**Finding the biaxial strain in the (001) plane that gives SiGeO4 (Cmmm) the wanted minimum direct gap**

For SiGeO4 (Cmmm), we search for the biaxial strain in the (001) plane that gives a minimum direct gap of 3.033 eV, with a tolerance of 0.030 eV. The calculations use LDA in FLEUR MaX-R8.1. Structure relaxation was done beforehand, using PBEsol. You can pick from -2, -1, 0, +1 and +2 %, and no other settings are possible for the runs.

Starting at 0 %, we obtain 2.874 eV. That is too low. One run does not tell us which way to go, so we make a second run at +2 %, which gives 2.637 eV. From the last two runs, a linear estimate puts the target at roughly -1.3 %. We run at -1 %, as close as we can get, and obtain 3.013 eV. This value is close enough to the target, and we stop after three runs.